The question is at which strain along [001] under uniaxial stress the volume per atom of ZnCd3Se4 (P2_1) equals 27.859 Å³, to within 0.006 Å³. It is answered by PBE calculations carried out in SIESTA. Runs are available only at the following settings: 0, +0.5, +1 and +1.5 %.

Run 1, at +1.5 %: 27.898 Å³. As stretching a crystal usually gives it more volume, a value that is too high indicates on which side to continue. The next run uses +1 % and yields 27.862 Å³. The result agrees with the target of 27.859 Å³ within the tolerance. The search is complete after two runs.